## Finding the pressure that gives ZnO (zinc blende) the wanted volume per atom

I want to know at which pressure the volume per atom of ZnO (zinc blende) comes to 11.62 Å³, within 0.02 Å³. To find out, I run PBEsol calculations in VASP 6.6.1. The settings at which I am able to carry out runs are 0, 1.5, 3 and 6 GPa.

At 0 GPa the calculation gives 11.84 Å³.

My result is too high at this point. Since pressure lowers the volume per atom, the next setting should be 3 GPa. It gives 11.61 Å³.

That is close enough to the target of 11.62 Å³, and I stop after two runs.